Goal: a minimum direct gap of 1.631 eV for AgNO3 (R3c), within 0.004 eV, by choosing the strain along [0001] under uniaxial stress. Method: PBEsol, run in Quantum ESPRESSO. Only the settings -2, -1, 0, +1 and +2 % are open to us.

We begin at -1 %. The result is 1.683 eV.
We are above the target. To learn the direction, a second run is needed. At 0 % it gives 1.663 eV.
A linear estimate from the last two runs points to about +1.6 %. The closest setting we can use is +2 %. The result there is 1.622 eV.
The target is bracketed by 0 % and +2 %. A run at +1 %, inside that range, gives 1.642 eV.
No available setting meets the target of 1.631 eV. The neighbours +1 % and +2 % bracket it. Both results miss by more than the tolerance. The nearer one is +2 %, at 1.622 eV. Between the two, a straight line crosses the target near +1.6 %.

The table lists every run described above, in the order in which it was made.

```
strain (%),minimum direct gap (eV)
-1,1.683
0,1.663
2,1.622
1,1.642
```